Target: mean nearest-neighbour distance of Sn3Se5S (single layer) equal to 2.6645 Å (tolerance 0.0020 Å). Varied: biaxial strain in its plane. Method: PBEsol, Quantum ESPRESSO 7.5. The permitted settings are 0, +1, +2 and +3 %. No other values can be requested.

The first run, at 0 %, gives 2.6545 Å. +1 % is chosen next. The value so far is too low, and stretching a crystal usually moves its atoms apart. The run with +1 % gives 2.6645 Å. This value meets the target within the tolerance, and the search is finished after two runs.